# Selection of a crystal with a chosen electron affinity from sheets that contain selenium

Candidates from a set of 11 sheets that contain selenium are calculated in turn, with vdW-DF-cx in Quantum ESPRESSO 7.5, until one has an electron affinity within 0.070 eV of 5.132 eV. The geometries come from an earlier relaxation with PBE.

For each candidate, the band gap is already available from previous calculations.

\begin{tabular}{lr}
\hline
candidate & band gap (eV) \\
\hline
Ge4Te3Se & 0.92 \\
Hf2SeS3 & 0.95 \\
Ge2TeSe & 0.99 \\
GeSe & 1.17 \\
BiSbTe2Se & 0.71 \\
Ge4TeSe3 & 1.03 \\
ScSbTe2Se & 0.96 \\
Hf2Se3S & 0.67 \\
HfSe2 & 0.65 \\
HfSeS & 0.69 \\
Y2Se3 & 2.09 \\
\hline
\end{tabular}

The choice is guided by earlier results for sheets that contain selenium. In these, a larger band gap mostly accompanies a smaller electron affinity.

GeSe is calculated first and gives an electron affinity of 3.524 eV.

This is too low, so a crystal with a smaller band gap is next: Hf2Se3S, with 0.67 eV. It gives 5.145 eV.

The search is complete. This crystal is the one that was looked for.